At which biaxial strain in the (001) plane does the strain normal to the plane of Si4GeSnC4 (Imm2) come to 0.765 %, within 0.200 %? We answer this with MACE-MPA-0 calculations in MACE. Calculations are available only at -2, -1, +1 and +2 %.

We begin at +2 %, which gives −1.752 %.

The value so far is too low. Since a crystal that is stretched in a plane usually gets thinner across it, the next run used −1 %, which gave 0.894 %.

With this, the search for 0.765 % is complete after two runs.

Exactly 0.765 % would follow at about −0.85 %, by interpolation between the runs.